### Biaxial strain in the (0001) plane and the mean nearest-neighbour distance of ZnCoAsBr (R3m)

The biaxial strain in the (0001) plane required for ZnCoAsBr (R3m) to have a mean nearest-neighbour distance of 2.3359 Å, within a tolerance of 0.0020 Å, is found through a series of PET-MAD-S 1.6 calculations in UPET. Calculations are available only at the settings -2.4, -1.2, 0, +1.2 and +2.4 %.

A first calculation at 0 % yields 2.3473 Å. It is known that stretching a crystal usually moves its atoms apart. As the result so far is too high, the search moves to -1.2 %, where the value is 2.3371 Å. The result therefore matches the target of 2.3359 Å within the tolerance, and no further runs are needed.